## Finding the biaxial strain in the (001) plane that gives ZrSi2O6 (C222) a chosen mean nearest-neighbour distance

Which biaxial strain in the (001) plane gives ZrSi2O6 (C222) a mean nearest-neighbour distance of 1.6590 Å, within 0.0005 Å? To find out, we calculate the mean nearest-neighbour distance with r2SCAN in VASP 6.6.1 at several settings. The choice is restricted to 0, +1.2, +2.4 and +3.6 %, since these are the only settings at which a run can be made.

The search opens with a run at +3.6 %, which gives 1.6624 Å.

So far the value is too high. Physics gives a clear hint here: stretching a crystal usually moves its atoms apart. Following that hint, we move to +2.4 % and obtain 1.6592 Å. That is close enough to the target of 1.6590 Å, so we stop.